This part of the work searches over biaxial strain in its plane for SiSnSe2S2 (single layer) until its mean nearest-neighbour distance matches 2.4265 Å to within 0.0020 Å, using PET-OMat-S+D3(BJ) calculations in UPET. We can carry out the calculations at -1.2, 0, +1.2 and +2.4 %, and at no other settings.

The first run, at 0 %, gives 2.4370 Å.

So far the result is too high. Since stretching a crystal usually moves its atoms apart, we moved to -1.2 % next, and that gave 2.4271 Å.

The target is reached at -1.2 %, with a result of 2.4271 Å. In all, the search needed two runs.